For WSeS (Cm), the strain along [010] under uniaxial stress is adjusted until the calculated volume per atom lies within 0.020 Å³ of 18.884 Å³. All runs use PBE+D3(BJ) in the unnamed plane-wave code. Runs can be performed at -1.5, 0, +1.5 and +3 %, and at no other setting.

Run 1: at 0 %, result 18.712 Å³. The current result is too low, and stretching a crystal usually gives it more volume. The search therefore moves to +3 %. Result: 19.031 Å³. The linear estimate based on the last two runs is +1.6 %. At +1.5 %, the nearest setting available, the result is 18.876 Å³. The tolerance is met, and no further runs are needed. The search took three runs.